### Density of crystals that contain magnesium and selection of a candidate

This search concerns 10 crystals that contain magnesium, of which one with a density within 0.090 g/cm³ of 3.272 g/cm³ is to be found. Each candidate is evaluated separately in the unnamed code with r2SCAN+rVV10.

The mean atomic mass is known for all candidates, as shown in the table.

| candidate | structure | mean atomic mass (u) |
|---|---|---|
| MgMn2O8 | P-3m1 | 23.8 |
| Mg3ZnO4 | R-3m | 25.3 |
| MgZrO3 | Imma | 32.7 |
| MgHfAl2O6 | R32 | 35.3 |
| Mg2Cd4Se5S | P3m1 | 77.1 |
| Mg3BeC8 | Immm | 14.8 |
| MgSnSe2 | P-6m2 | 75.2 |
| MgCo2O4 | Pmmn | 29.5 |
| NaMgF3 | cubic perovskite | 20.9 |
| MgAl2Se4 | R-3m | 56.3 |

In earlier results for crystals that contain magnesium, the mean atomic mass and the density mostly rise together: a higher mean atomic mass goes with a higher density. This trend is used in selecting the next candidate.

MgHfAl2O6 was calculated first and yielded 6.304 g/cm³. Since the value was above the target, NaMgF3 was tried next, with a lower mean atomic mass of 20.9 u. The result was 2.981 g/cm³. A linear estimate from the last two points places the target near a mean atomic mass of 22.2 u. The closest remaining candidate is MgMn2O8, at 23.8 u, which yielded 3.040 g/cm³. Being below the target, the result points to a higher mean atomic mass. For MgCo2O4 (mean atomic mass 29.5 u), the calculation gave 5.208 g/cm³. A straight line through the last two results put the target at a mean atomic mass of about 24.4 u. Of the remaining candidates, Mg3ZnO4 came nearest (25.3 u) and gave 4.500 g/cm³. After five runs, the search was concluded. According to the guiding rule and the values computed so far, a suitable crystal would be expected to have a mean atomic mass in the range from 23.8 u to 25.3 u. None of the remaining candidates lies in this range. Of the crystals examined, MgMn2O8 came closest, with 3.040 g/cm³.